## Selecting from crystals that contain nickel by longitudinal speed of sound

We seek, among 10 crystals that contain nickel, a crystal with a longitudinal speed of sound of 5.264 km/s. A deviation of 0.060 km/s is accepted. Each candidate is calculated separately with MACE-MPA-0, using MACE 0.3.16. For each candidate, the mean nearest-neighbour distance has already been calculated. We collect these values here.

| candidate | mean nearest-neighbour distance (Å) |
|---|---|
| NiRu2SiGe2 (P3m1) | 2.50 |
| YNiBi (half-Heusler) | 2.82 |
| Cd2Co3Ni3C2 (P4mm) | 2.07 |
| InNiSn (I4/mmm) | 2.74 |
| TiAlNiAg (P4mm) | 2.60 |
| ZrNi6Si6 (P6/mmm) | 2.39 |
| Co3Ni3N2 (P312) | 1.86 |
| Co3Ni3Pd2 (Pm) | 2.51 |
| Ti2AlNiCu12 (Fmm2) | 2.55 |
| AlInNi2 (P4/mmm) | 2.62 |

The choice is guided by a trend. For crystals that contain nickel, those with a larger mean nearest-neighbour distance mostly show a lower longitudinal speed of sound. The starting candidate is AlInNi2. The value obtained is 5.186 km/s. The value is too low. A smaller mean nearest-neighbour distance is called for, so TiAlNiAg comes next (2.60 Å). The result is 5.293 km/s. This crystal meets the requirement, and the search ends.